Goal: among 10 crystals that contain tin, find one whose elastic constant C11 is 73.5 GPa within 7.0 GPa. Method: MACE-MPA-0 calculations in MACE 0.3.16, one candidate after another.

Each candidate's mean nearest-neighbour distance is known from earlier calculations. The values are:

\begin{tabular}{lr}
\hline
candidate & mean nearest-neighbour distance (Å) \\
\hline
LiInSn (half-Heusler) & 2.93 \\
GeSn4C3 (P-43m) & 2.29 \\
Hf2SiSnO8 (I-4m2) & 1.85 \\
Zn4SiSnO8 (I-4) & 1.86 \\
FeCuSn2O6 (R3) & 2.07 \\
Ge4SnPb3 (P-43m) & 2.71 \\
Co2AgSn (F-43m) & 2.70 \\
Li2SnPbO4 (P-6m2) & 2.13 \\
Sc3SnB (Pm-3m) & 2.51 \\
Si4GeSn (P3m1) & 2.43 \\
\hline
\end{tabular}

For crystals that contain tin, earlier results give a useful rule: when the mean nearest-neighbour distance is larger, the elastic constant C11 is mostly lower. The choice below follows this rule.

First, GeSn4C3 is calculated. The result is an elastic constant C11 of 134.7 GPa. Too high. Following the rule of thumb, we pick Co2AgSn, with a larger mean nearest-neighbour distance of 2.70 Å. The result is 119.9 GPa. The result is above the target. The next choice is a crystal with a larger mean nearest-neighbour distance: LiInSn, at 2.93 Å. It gives 39.2 GPa. Linear estimate from the last two results: mean nearest-neighbour distance about 2.83 Å. The nearest remaining candidate, Ge4SnPb3 at 2.71 Å, gives 43.2 GPa. The search stops after four runs without a result. According to the results so far and the guiding rule, the mean nearest-neighbour distance of the wanted crystal should lie between 2.70 Å and 2.71 Å. No candidate left untried lies within this interval. The closest value came from Ge4SnPb3: 43.2 GPa.